The question for YAlGaInO6 (R3) is which biaxial strain in the (0001) plane puts its density at 6.10 g/cm³, allowing 0.01 g/cm³ either way. We find out with PBEsol calculations in the unnamed plane-wave code. Calculations were possible only at -0.5, 0, +0.5 and +1 %.

Starting with 0 %, we get 6.17 g/cm³.

The value so far is too high. Since stretching a crystal usually lowers its density, the next setting should lie on the side that corrects this, so we try +0.5 %, which gives 6.13 g/cm³.

Going by a straight line through the last two runs, the target lies at about +0.88 %. So the next run is at +1 %, the nearest possible setting, which gives 6.10 g/cm³.

That is close enough to the target of 6.10 g/cm³, and the search stops after three runs.